This entry records a search for the share of Cd replaced by Mg that brings the lattice parameter b of Cd3Hg2Te3S2 (Cm) to 4.3700 Å, with a tolerance of 0.0007 Å. Each run uses LDA in CP2K 2026.2. Results can only be obtained for 0, 33.3, 66.7 and 100 %.

At 33.3 %, the first calculation gives 4.3821 Å. This is too high, and a single run does not show which way to move, so a second run is made at 0 %. It gives 4.3841 Å. The change was in the wrong direction. At 66.7 %, on the opposite side, the result is 4.3809 Å. The last step went the right way but not far enough, so the next run is at 100 %. It gives 4.3698 Å. The target is met at 100 %, where the value is 4.3698 Å. The search took four runs. An interpolation between the runs puts the point of exactly 4.3700 Å at roughly 99.4 %.